Searching over the biaxial strain in the (0001) plane for a target minimum direct gap in HfTiCd2O6 (R3)

Here the aim is to adjust the biaxial strain in the (0001) plane until the minimum direct gap of HfTiCd2O6 (R3) comes within 0.02 eV of 2.53 eV. Each run is a calculation with PBEsol in VASP 6.6.1. In the present case, a calculation can be run at -1, 0, +1 and +2 % only.

A first calculation is made at +1 %. The result is 2.34 eV. The result falls short of the target. With only one point, the right direction is unknown, so a second calculation follows at 0 %. It gives 2.44 eV. A linear estimate from the last two runs places the target near -0.9 %. The closest setting we can use is -1 %, and there the result is 2.54 eV. The value agrees with the target of 2.53 eV within the tolerance, which concludes the search after three runs.